## Target lattice parameter b for PtSnS4 (single layer) through adjustment of the share of S replaced by Se

Using rev-vdW-DF2 in CP2K 2026.2, we look for the share of S replaced by Se at which the lattice parameter b of PtSnS4 (single layer) equals 6.484 Å to within 0.030 Å. Only the settings 0, 37.5, 50, 87.5 and 100 % can be computed, and the search is restricted to these values.

At 0 %, the first calculation gives 6.296 Å.
Since the first run, at the very edge of the range, fell short of the target, the search could only move one way. The run at 37.5 % followed and returned 6.393 Å.
The last two points, joined by a straight line, suggest about 73 %. We take the nearest available setting, 87.5 %, which gives 6.553 Å.
From the last two runs, a linear estimate gives about 66 %. At 50 %, the nearest available setting, the result is 6.425 Å.
Neither 50 % nor 87.5 % gives a result within the tolerance, although the target of 6.484 Å lies between them and they are adjacent among the available settings. The closer of the two is 50 %, with 6.425 Å. Drawing a straight line between their results gives an estimate of about 67 % for the target.